### A search over pressure for a chosen change in volume per atom of SnF4 (C2/c)

This search concerned the pressure needed for SnF4 (C2/c) to reach a change in volume per atom of -5.610 %, within 0.200 %. The change in volume per atom was calculated with r2SCAN+D3(BJ), using the unnamed plane-wave code. The calculations were restricted to the settings 1, 2, 3 and 4 GPa, and no other values were accessible.

A first run was made at 1 GPa and gave -2.425 %. At the outermost setting the value was too high. This left the settings on one side only, and of these 2 GPa was taken next. It gave -4.246 %. A linear estimate from the last two runs put the target at about 2.7 GPa, so the next run was made at the nearest available setting, 3 GPa. It gave -5.692 %. This was within the tolerance, and the search ended there.